# Search among crystals that contain barium for a target effective hole mass

Aim of this series: pick out, from 11 crystals that contain barium, a crystal with an effective hole mass of 0.41 mₑ within 0.03 mₑ, calculating one candidate at a time with PBE+D3(BJ) in GPAW 26.7.0.

Values of band gap from earlier calculations, one per candidate:

| candidate | structure | band gap (eV) |
|---|---|---|
| BaO | P4/nmm | 3.3 |
| BaAuTeF | P4/nmm | 0.7 |
| BaLiBi | P-62m | 0.5 |
| BaS | rock salt | 2.1 |
| BaMg2Sb2 | P-3m1 | 0.8 |
| BaMg2As2 | P-3m1 | 1.0 |
| BaSrO2 | P4/mmm | 2.2 |
| BaO | rock salt | 2.0 |
| BaZrI2O2 | P4mm | 1.0 |
| BaMg2P2 | P-3m1 | 1.1 |
| BaLiTeF | P4/nmm | 2.6 |

Guide for the choice: in earlier results for crystals that contain barium, those with a larger band gap mostly also had a larger effective hole mass. The first crystal calculated was BaS, with a result of 0.55 mₑ. Too high, so a crystal with a smaller band gap was taken next: BaO (rock salt) (band gap 2.0 eV). It gave 1.03 mₑ. The result for BaO (rock salt) moved away from the target, against the rule of thumb, so the band gap was not all that counted. The search went on. Since the value was too high, the next candidate needed a smaller band gap. BaAuTeF, at 0.7 eV, was run and gave 0.40 mₑ. Its result lay within the tolerance, so this was the crystal looked for. The search ended after three runs.